Question: at what biaxial strain in the (010) plane does the density of Hf3Ni2Si3 (Cmcm) reach 10.11 g/cm³, within 0.01 g/cm³? I answered this with r2SCAN calculations in VASP. The setting can only take the values -0.8, 0, +0.8 and +1.6 %.

The initial calculation at −0.8 % gives 10.27 g/cm³. Current result: too high. Stretching a crystal usually lowers its density, so the correction points one way, and 0 % is the next run. It gives 10.19 g/cm³.

A straight-line estimate through the last two runs gives about +0.80 %. Running the nearest setting, +0.8 %, yields 10.11 g/cm³. That is close enough to 10.11 g/cm³ to be within the tolerance, so no further runs are needed.